Share of Cd replaced by Hg and the volume per atom of CdTe (zinc blende): locating a target value

The task is to find the share of Cd replaced by Hg at which CdTe (zinc blende) has a volume per atom of 33.30 Å³. A deviation of 0.03 Å³ is allowed. Each run is a calculation with PBEsol+D3(BJ), done in GPAW. A calculation is possible at 0, 25, 50, 75 and 100 %, but at no other setting.

The first run is at 75 %. It gives 33.13 Å³.
Too low. With one point we cannot tell which way to move. So we try 50 %. The result is 32.94 Å³.
Draw a straight line through the last two results. It meets the target near 97 %. We run at 100 %, the closest setting. The result is 33.28 Å³.
The target of 33.30 Å³ is reached within the tolerance. The search ends after three runs.

Here are the runs from this exercise, listed in the order they were made.

| share replaced (%) | volume per atom (Å³) |
|---|---|
| 75 | 33.13 |
| 50 | 32.94 |
| 100 | 33.28 |